TiSiN2O (Cc): setting the mean nearest-neighbour distance by biaxial strain in the (010) plane

Target: a mean nearest-neighbour distance of 1.7163 Å ± 0.0007 Å for TiSiN2O (Cc), by adjusting the biaxial strain in the (010) plane. Calculations: PBEsol, GPAW 26.7.0. The calculations can be run at -1.2, 0, +1.2 and +2.4 % and at no other settings.

The first run, at +2.4 %, gives 1.7265 Å. Stretching a crystal usually moves its atoms apart. With the value so far too high, the search continues at 0 %, which yields 1.7165 Å. That is close enough to the target of 1.7163 Å, and no further runs are needed.